For ZrCu (CsCl type), the strain along [110] under uniaxial stress giving a uniaxial stress of -0.349 GPa within 0.040 GPa is sought through SevenNet-0 calculations in SevenNet 0.13.0. We considered exclusively the values -1, -0.5, +0.5 and +1 %.

At +0.5 %, the initial calculation yields 0.190 GPa. At this stage the result is too high. It is known that more stretching needs more tensile stress. The search therefore moves to -0.5 %, which yields -0.186 GPa. Following a straight line through the latest pair of runs points to roughly -0.93 %. The calculation at -1 % returns -0.374 GPa. This lies within the tolerance of the target, so the search ends after three runs.

Below, the runs appear in the order in which they were made.

```
strain (%)  uniaxial stress (GPa)
0.5                         0.190
-0.5                       -0.186
-1                         -0.374
```